The question addressed is at which pressure the lattice parameter c of FeNi (P4/mmm) comes to 3.5385 Å, within 0.0020 Å. It is answered with SevenNet-0 calculations in SevenNet 0.13.0. The available settings are limited to 0, 2, 4 and 8 GPa.

The initial calculation is performed at 0 GPa and yields 3.5862 Å. The value obtained so far is too high. Since pressure usually shortens the lattice parameters, 4 GPa was run next, and 3.5724 Å was obtained. As the last step fell short, the search continues in the same direction at 8 GPa, where 3.5379 Å is found. The target of 3.5385 Å is thereby met within the tolerance. No further runs are needed.